Using PET-OMat-S in UPET, we calculate the volume per atom of KLaTi2O6 (I-42m) at several values of the biaxial strain in the (001) plane until it reaches 12.606 Å³, within 0.030 Å³. Calculations are available only at -1.5, 0, +1.5 and +3 %, so the answer has to be chosen from among these settings.

We begin at 0 % and obtain 12.150 Å³. The result up to now is too low. It is known that stretching a crystal usually gives it more volume, so the setting should be changed in that sense, and we therefore try +3 %, obtaining 12.621 Å³. This is within the tolerance, so the search ends here after two runs.